# Screening crystals of two elements for a target maximum zone-centre phonon frequency without LO shift

The question is which of 12 crystals of two elements has a maximum zone-centre phonon frequency without LO shift of 366.26 cm⁻¹, within 20.00 cm⁻¹. The maximum zone-centre phonon frequency without LO shift is calculated one candidate at a time with revPBE in GPAW 26.7.0. The table below lists the mean atomic mass of each candidate, which is already known.

| candidate | structure | mean atomic mass (u) |
|---|---|---|
| Hf2Pd | I4/mmm | 154.5 |
| SnO2 | P4_2/nmc | 50.2 |
| Al2Mo | I4/mmm | 50.0 |
| CoSi2 | fluorite | 38.4 |
| VH | rock salt | 26.0 |
| NbP | I4_1md | 61.9 |
| GaSb | zinc blende | 95.7 |
| MgF2 | fluorite | 20.8 |
| SnO2 | fluorite | 50.2 |
| ZrO2 | P4_2/nmc | 41.1 |
| IrRu | P4/mmm | 146.6 |
| GaBi | zinc blende | 139.4 |

Earlier results indicate a rule for crystals of two elements. Those with a higher mean atomic mass mostly show a lower maximum zone-centre phonon frequency without LO shift. The search relies on this rule.

The first candidate is VH. Its maximum zone-centre phonon frequency without LO shift comes out as 979.89 cm⁻¹. The value is above the target. The next candidate needs a higher mean atomic mass. IrRu has 146.6 u and gives 165.88 cm⁻¹. The value is below the target. The next candidate needs a lower mean atomic mass. GaSb has 95.7 u and gives 207.62 cm⁻¹. This is too low. A crystal with a lower mean atomic mass is next: NbP, with 61.9 u. It gives 377.97 cm⁻¹. This is the crystal that was looked for. No further candidates need to be checked.